Which of 10 films that contain silicon has an ionisation energy of 5.5 eV, within 0.1 eV? To answer this, the ionisation energy is computed with HSEsol, using VASP, for one candidate at a time. Structural relaxation was done separately, with PBEsol, before the properties were calculated.

For each candidate, the band gap has already been calculated. These values are given in the table that follows.

| candidate | crystal structure | film | band gap (eV) |
|---|---|---|---|
| Si3GeC2(010) | Cc | 15.1 Å | 0.3 |
| Si5Sn(11-20) | P3m1 | 5.9 Å, H-capped | 2.1 |
| Si3N4(0001) | P6_3/m | 7.3 Å | 3.2 |
| Si2N2O(010) | Cmc2_1 | 11.0 Å | 4.6 |
| LaNbSi2O8(100) | I-4m2 | 10.3 Å | 3.9 |
| SiGeO4(100) | P-42_1m | 6.5 Å | 4.8 |
| SiGeSn(100) | C2/m | 6.2 Å, H-capped | 1.7 |
| Si5Ge(100) | Imm2 | 7.8 Å, H-capped | 1.8 |
| Mg2Si2SO5(100) | – | 12 Å, S at the surface | 3.7 |
| Si3GeSn2(100) | I-4m2 | 8.3 Å, H-capped | 1.5 |

The choice is guided by earlier results for films that contain silicon, in which a larger band gap was mostly accompanied by a higher ionisation energy. For the first candidate, LaNbSi2O8(100), the calculated ionisation energy is 8.1 eV. The value exceeds the target. The next choice is Si3GeSn2(100), which has a smaller band gap of 1.5 eV, and the calculation gives 4.9 eV. Drawing a straight line through the two most recent results points to a band gap near 1.9 eV. Among the crystals left, Si5Ge(100), at 1.8 eV, is nearest, and its result is 5.2 eV. A linear estimate from the last two results suggests a band gap of roughly 2.1 eV. The closest remaining candidate is Si5Sn(11-20) (2.1 eV), which yields 5.3 eV. A straight line through the last two results places the target at a band gap of about 2.7 eV. Of the remaining candidates, Si3N4(0001) comes nearest, with 3.2 eV, and it gives 6.7 eV. The interval from 2.1 eV to 3.2 eV is where, according to the results and the guiding rule, the band gap of the wanted crystal should lie. None of the candidates not yet computed falls inside it, and the search therefore ended without a result. Its closest approach was Si5Sn(11-20), at 5.3 eV.